At which biaxial strain in the (110) plane does the minimum direct gap of Ba2ZrPbO6 (P4/mmm) come to 3.192 eV, within 0.010 eV? Calculations with HSE06@PBE in GPAW answer this. All structures were first relaxed with PBE, and these relaxed structures were used here. No values are stored for settings other than -1, -0.5, 0, +0.5 and +1 %.

The first run, at 0 %, gives 3.100 eV. The value is below the target. With only one run, the direction is not yet known, so +1 % is tried next and gives 2.972 eV. A straight line through the last two runs reaches the target at about -0.72 %. The nearest available setting is -0.5 %, which gives 3.158 eV. By a linear estimate from the last two runs, the target lies at about -0.77 %. Running at -1 %, the nearest available setting, gives 3.213 eV. Between -1 % and -0.5 %, two neighbouring settings, the results bracket 3.192 eV, but neither is within the tolerance. -1 % is the nearer of the pair and gives 3.213 eV. Drawing a straight line between the two results suggests that the target would be reached at about -0.81 %.